At which pressure does the lattice parameter a of MgCd4O5 (Cm) reach 11.38 Å, within 0.03 Å? To answer this, we ran PBEsol calculations in the unnamed code. The available runs cover 0, 2.5, 5 and 10 GPa, and nothing in between or beyond.

The first run, at 2.5 GPa, gives 11.54 Å. So far the result is too high. We know that pressure usually shortens the lattice parameters, so the search moves to 5 GPa. That run gives 11.46 Å. Right direction, too small a step. A run further along, at 10 GPa, comes out at 11.33 Å. This search has no setting that works. The target of 11.38 Å sits between the results for 5 GPa and 10 GPa, which are next to each other among the available settings, and neither is close enough. Of the two, 10 GPa comes nearest with 11.33 Å. A linear interpolation gives about 8.1 GPa for the target.

Here are all the runs described above, in the order they were made.

```
pressure (GPa)  a (Å)
2.5             11.54
5               11.46
10              11.33
```